Finding the thickness of a film with (001) faces at which CaSe (rock salt) reaches the wanted band gap

We look for the thickness of a film with (001) faces at which CaSe (rock salt) has a band gap of 3.44 eV, within 0.01 eV. All runs use HSE06@PBE in GPAW. The structures used here had been relaxed with PBE. The available settings are limited to 8.9, 11.9, 14.9 and 17.9 Å.

Run 1 at 17.9 Å gives 3.30 eV.

Since the first run, at an extreme setting, came out too low, settings on only one side are left. Next: 14.9 Å, giving 3.33 eV.

Still short of the target after a step in the right direction. The next run, at 11.9 Å, gives 3.38 eV.

The step helped but fell short, so we go further, to 8.9 Å, which gives 3.44 eV.

This is within tolerance of the target, so the search ends.

All runs described above, in the order made:

| thickness (Å) | band gap (eV) |
|---|---|
| 17.9 | 3.30 |
| 14.9 | 3.33 |
| 11.9 | 3.38 |
| 8.9 | 3.44 |